## Screening lanthanum-doped crystals by change in volume per atom

We want a crystal among 10 lanthanum-doped crystals whose change in volume per atom is −2.49 % to within 0.10 %. Each candidate is calculated separately with r2SCAN in VASP.

Known distances to the site's neighbours from earlier calculations, one per candidate:

| candidate | crystal structure | defect | mean distance to neighbours (Å) |
|---|---|---|---|
| YGa3 | Cu3Au type | La-doped, cell of 32 atoms | 3.0746 |
| YB2C2 | P4/mbm | La-doped, cell of 40 atoms | 2.7780 |
| ThPtSn | half-Heusler | La-doped, cell of 24 atoms | 3.0274 |
| SrTiO3 | cubic perovskite | La-doped, cell of 40 atoms | 2.7239 |
| ZrHfO4 | Cmmm | La-doped, cell of 24 atoms | 2.3363 |
| Y5Ir3 | P4/ncc | La-doped, cell of 32 atoms | 3.1719 |
| SrB6 | Pm-3m | La-doped, cell of 56 atoms | 3.0726 |
| BaAlSi | P-6m2 | La-doped, cell of 24 atoms | 3.4828 |
| SrPd2Ge2 | I4/mmm | La-doped, cell of 25 atoms | 3.4141 |
| YCuO2 | R-3m | La-doped, cell of 28 atoms | 2.4165 |

Earlier results for lanthanum-doped crystals show that those with a larger distance to the site's neighbours mostly have a smaller change in volume per atom. This guides the choice.

The search starts with La-doped SrB6, which yields −0.49 %.

Since the value exceeds the target, we pick La-doped BaAlSi, with a larger distance to the site's neighbours of 3.4828 Å. Its result is −2.49 %.

The result meets the target, so this crystal ends the search.